Below, the strain along [0001] under uniaxial stress is varied for MoN (NiAs type) until its mean nearest-neighbour distance lies within 0.0007 Å of 2.1917 Å. The calculations were done in VASP 6.6.1 with PBE. Results can be looked up for the settings 0, +0.75, +1.5 and +2.25 %, but not for any intermediate setting.

At 0 %, the first run gives 2.1772 Å.

We know that stretching a crystal usually moves its atoms apart. With the value too low, the next run uses +0.75 % and gives 2.1817 Å.

A straight line through the two latest points meets the target at roughly +2.42 %, so the next run is at the nearest available setting, +2.25 %. It yields 2.1913 Å.

This meets the target within the tolerance. In total the search took three runs.